# Selection of a crystal by maximum zone-centre phonon frequency without LO shift from crystals that contain indium

Target: a maximum zone-centre phonon frequency without LO shift of 329.5 cm⁻¹, within 20.0 cm⁻¹, among 14 crystals that contain indium. Each candidate is calculated in turn with r2SCAN+D3(BJ)-ATM in the unnamed plane-wave code.

From earlier calculations, the candidates have the following bulk moduli.

```
candidate    structure  bulk modulus (GPa)
Ga3InTe2Se2       P3m1               25.51
In3AsP2           Imm2               66.73
GaIn3BiAs3        Amm2               52.71
Al2InSbP2         P3m1               70.51
Sc4InN5           I4/m              210.97
ScInN2            P3m1              144.52
InSe          P6_3/mmc               25.85
InSe               R3m               25.61
GaIn3SbAs3        Amm2               56.15
InBPN             P3m1              140.35
Ga3InTeSe3        P3m1               26.76
In2SbP           P-4m2               55.91
ScInO3             R3c              185.08
YScInN3           Imm2              187.50
```

In crystals that contain indium, earlier results link a higher bulk modulus mostly to a higher maximum zone-centre phonon frequency without LO shift. This trend guides which candidate comes next.

1. The first candidate is InSe (R3m), with a maximum zone-centre phonon frequency without LO shift of 227.7 cm⁻¹.
2. This is too low, so a crystal with a higher bulk modulus is next: GaIn3SbAs3, at 56.15 GPa. It gives 219.7 cm⁻¹.
3. GaIn3SbAs3 takes the result further from the target, contrary to expectation from its bulk modulus. Other factors matter, and the search continues. To raise the result, Al2InSbP2 is chosen for its higher bulk modulus of 70.51 GPa. It gives 432.1 cm⁻¹.
4. A linear estimate from the last two results gives a bulk modulus of about 63.57 GPa. The closest remaining candidate, In3AsP2 at 66.73 GPa, yields 331.5 cm⁻¹.

This lies within tolerance, so this crystal is the one sought.